The aim is to identify which of 11 crystals of space group I-4 has a density of 4.361 g/cm³ within 0.200 g/cm³. Candidates are calculated one after another with PBEsol in VASP.

The following table gives the known mean atomic mass of every candidate.

| candidate | mean atomic mass (u) |
|---|---|
| RbK2TaO8 | 39.38 |
| ZnGa2S4 | 47.58 |
| InB4Sb4P | 67.61 |
| GaInCuAgSe4 | 83.98 |
| ZrHfSn2O8 | 52.93 |
| MgCdSi2As4 | 61.57 |
| Ni3P | 51.76 |
| CsLaAu4O8 | 84.84 |
| Zn2SiSnBi4 | 139.18 |
| Cu2AgAsS4 | 54.77 |
| AlIn2AsN4 | 48.45 |

Among crystals of space group I-4, earlier results show that the density is mostly higher where the mean atomic mass is higher. The candidates are chosen with this in mind. For ZrHfSn2O8, the first candidate, the calculated density is 7.792 g/cm³. The last result exceeds the target. A candidate with a lower mean atomic mass is therefore calculated: RbK2TaO8 (39.38 u), which yields 4.226 g/cm³. With this result inside the tolerance, the crystal is identified as the one sought, after two runs.